Screening films that contain nitrogen by work function

Among 8 films that contain nitrogen, the aim was a work function of 2.72 eV to within 0.06 eV. Each candidate was calculated in turn with PBE in SIESTA 5.4.2.

Earlier calculations had given the mean nearest-neighbour distance for every candidate, as listed below.

| candidate | crystal structure | film | mean nearest-neighbour distance (Å) |
|---|---|---|---|
| WN(10-10) | wurtzite | 7.5 Å | 1.989 |
| ZrN(10-10) | NiAs type | 5.5 Å | 2.210 |
| TiN(001) | rock salt | 19.1 Å | 2.091 |
| Ti4C3N(11-20) | R-3m | 7.6 Å | 2.084 |
| ScInN2(110) | P4/mmm | 11.5 Å | 2.259 |
| HfTiN2(010) | Pmmn | 6.6 Å | 2.137 |
| Ta3Mo2N5(10-10) | – | 8 Å, Mo at the surface | 2.067 |
| HfTiN(100) | Cmmm | 3.5 Å | 2.118 |

In earlier results for films that contain nitrogen, the work function was mostly smaller when the mean nearest-neighbour distance was larger. The candidates were chosen with this in mind. The work function of WN(10-10), the first candidate, was 4.13 eV. Since the result was too high, we chose HfTiN2(010), with a larger mean nearest-neighbour distance of 2.137 Å. It gave 2.26 eV. A straight line through the last two results put the target at a mean nearest-neighbour distance of about 2.101 Å. Of those left, TiN(001) came nearest, at 2.091 Å, and gave 2.75 eV. It met the target of 2.72 eV, so no further crystals were examined.